## Dependence of the volume per atom of SnPb3Te3Se (P4/mmm) on strain along [110] under uniaxial stress

Using PET-OMAD-S in UPET 0.3.1, we search for the strain along [110] under uniaxial stress at which SnPb3Te3Se (P4/mmm) has a volume per atom of 31.814 Å³, to within 0.030 Å³. Calculations are available only at -1, -0.5, 0, +0.5 and +1 %.

A first run at −1 % returns 31.348 Å³.

It is known that stretching a crystal usually gives it more volume. As the result was too low, the search moved to −0.5 % and obtained 31.505 Å³.

The linear estimate from the last two runs places the target near +0.48 %. We run at +0.5 %, the closest available setting, and obtain 31.814 Å³.

With this, the search for 31.814 Å³ is complete after three runs.

The table below lists every run described above, in chronological order.

```
strain (%),volume per atom (Å³)
-1,31.348
-0.5,31.505
0.5,31.814
```